Among 9 crystals of space group R3m, the aim is a volume per atom of 16.315 Å³ within 0.700 Å³. Candidates are calculated one after another with rev-vdW-DF2 in VASP.

Below, each candidate appears with its known mean atomic mass.

\begin{tabular}{lr}
\hline
candidate & mean atomic mass (u) \\
\hline
NiPb3Te4 & 148.8 \\
SnS & 75.4 \\
SiPbSb2 & 119.7 \\
PbBiSbSe4 & 122.0 \\
NbC & 52.5 \\
Si7GeC6 & 24.4 \\
GeSnSb2Se5 & 92.2 \\
Si5Ge3Sn2C4 & 46.0 \\
SiSnAsP & 63.2 \\
\hline
\end{tabular}

Since earlier results for crystals of space group R3m show a larger volume per atom mostly where the mean atomic mass is higher, the candidates are chosen with this in mind.

1. The search begins with SnS, which gives 24.578 Å³.
2. Since the result is too high, the next candidate has a lower mean atomic mass. Si7GeC6, with 24.4 u, gives 12.013 Å³.
3. From a linear estimate through the last two results, the target lies near a mean atomic mass of 41.9 u. The closest remaining candidate is Si5Ge3Sn2C4, at 46.0 u, which gives 16.694 Å³.

This is the crystal that was looked for, and the search ends here.